### Finding the share of N replaced by Cl that gives Zr3HfN4 (Imm2) the wanted density of states near the Fermi level

At which share of N replaced by Cl does the density of states near the Fermi level of Zr3HfN4 (Imm2) reach 0.29 states/eV per atom, within 0.01 states/eV per atom? We answer this with LDA calculations in SIESTA. A relaxation with r2SCAN provides the crystal structures for these calculations. The workflow accepts only 0, 6.25, 12.5 and 25 % as settings, so the answer has to come from this list.

The first run, at 25 %, gives 0.40 states/eV per atom.

Our first run sits at an extreme setting, and its value comes out too high. Only settings on one side remain, so we try 6.25 % next, which gives 0.29 states/eV per atom.

This meets the target of 0.29 states/eV per atom within the tolerance, which ends the search after two runs.